The biaxial strain in the (0001) plane at which SiC (P-6m2) reaches a desired band gap

To find where the band gap of SiC (P-6m2) comes to 1.81 eV, within 0.02 eV, we vary the biaxial strain in the (0001) plane and calculate each setting with r2SCAN+rVV10 in VASP. Each candidate setting must come from this list: 0, +1.2, +2.4 and +3.6 %.

We start at 0 % and obtain 2.08 eV. No setting lies past the first one, and that first run gives a value that is too high. The search therefore turns to the remaining side and tries +1.2 %, which produces 1.94 eV. A linear estimate from the last two results points to about +2.3 %. We run the closest setting, +2.4 %, and get 1.81 eV. That is within the tolerance, so the search stops here.

Every run mentioned so far appears in the table below, listed in the order it took place.

```
strain (%),band gap (eV)
0,2.08
1.2,1.94
2.4,1.81
```